### The minimum direct gap as a search criterion across crystals that contain gallium

We look among 12 crystals that contain gallium for one with a minimum direct gap of 1.50 eV, within 0.05 eV. The minimum direct gap is calculated for one candidate at a time, with PBE+D3(BJ) in the unnamed plane-wave code.

For each candidate, the volume per atom is known from earlier calculations. The values are as follows.

```json
[
  {"candidate": "GaAlN2 (P4/mmm)", "volume per atom (Å³)": 8.880},
  {"candidate": "Al2GaIn9Te3Se9 (P31m)", "volume per atom (Å³)": 29.830},
  {"candidate": "Ga4TeSe2S (P3m1)", "volume per atom (Å³)": 25.016},
  {"candidate": "GaB3AsN3 (Pmm2)", "volume per atom (Å³)": 12.141},
  {"candidate": "Ga4Te2SeS (P3m1)", "volume per atom (Å³)": 26.445},
  {"candidate": "Ga4In2SeS5 (Cm)", "volume per atom (Å³)": 23.671},
  {"candidate": "GaInSe2 (P3m1)", "volume per atom (Å³)": 26.779},
  {"candidate": "Ga2SeS (Cm)", "volume per atom (Å³)": 22.978},
  {"candidate": "GaInSeS (P3m1)", "volume per atom (Å³)": 25.221},
  {"candidate": "GaInTeSe (Cm)", "volume per atom (Å³)": 30.370},
  {"candidate": "GaS (R-3m)", "volume per atom (Å³)": 21.585},
  {"candidate": "ZnGa2S4 (R-3m)", "volume per atom (Å³)": 20.134}
]
```

Among crystals that contain gallium, those with a larger volume per atom mostly have a smaller minimum direct gap, according to earlier results. The search uses this trend. We start with GaInTeSe. It gives 0.31 eV. Since this is too low, a crystal with a smaller volume per atom is taken next: GaS, with a volume per atom of 21.585 Å³, which gives 1.49 eV. It meets the target within the tolerance. The search ends after two runs.